Here the question is at what biaxial strain in the (001) plane the minimum optical phonon frequency of CoNi3 (Cu3Au type) comes to 205.9 cm⁻¹ within 1.0 cm⁻¹, and it is answered by MEAM calculations run in LAMMPS 22 Jul 2025. At 0, +0.8, +1.6 and +2.4 %, and at no other setting, runs could be performed.

Starting at 0 %, the calculation yields 223.3 cm⁻¹. Here the opening run sat at a limit of the range and came out too high. The search therefore turns to the remaining side, where +1.6 % gives 205.6 cm⁻¹. With this value inside the tolerance, the search is complete. Exactly 205.9 cm⁻¹ would correspond to about +1.573 %, as interpolation between the runs shows.